## Choice of the pressure for a prescribed elastic constant C11 of LiI (rock salt)

Objective: the pressure at which LiI (rock salt) has an elastic constant C11 of 101.2 GPa, to within 3.0 GPa. Method: PET-OMAD-S as implemented in UPET. Calculations are available only at the following settings: 0, 1.5, 3 and 6 GPa.

At 0 GPa, the initial calculation yields 42.1 GPa. An extreme setting was tried first. Its result was too low, which leaves only the settings on one side of it. Of these, 3 GPa is run next and gives 70.4 GPa. Taking the last two results as linear gives about 6.3 GPa for the target. The nearest available setting is 6 GPa, with 100.5 GPa. The target of 101.2 GPa is thus reached within tolerance after three runs.